This search seeks the strain along [11-20] under uniaxial stress for which Al4TeSeS2 (P3m1) has a band gap of 0.196 eV, with a tolerance of 0.010 eV. Each run is an LDA calculation performed in VASP 6.6.1. The calculations were performed on structures that had been relaxed with PBE+D3(BJ) beforehand. Calculations are available only at the following settings: 0, +1, +2 and +3 %.

Starting at +2 %, one obtains 0.225 eV.
The value is too high. Since one run alone does not indicate the direction, a further calculation is performed at 0 %. It yields 0.324 eV.
A linear estimate from the last two runs places the target near +2.6 %. The closest setting available is +3 %, which yields 0.177 eV.
The settings +2 % and +3 % are neighbours, and the target of 0.196 eV lies between their results, but neither result is within the tolerance. The closer of the two is +3 %, with 0.177 eV. A linear interpolation between them reaches the target at about +2.6 %.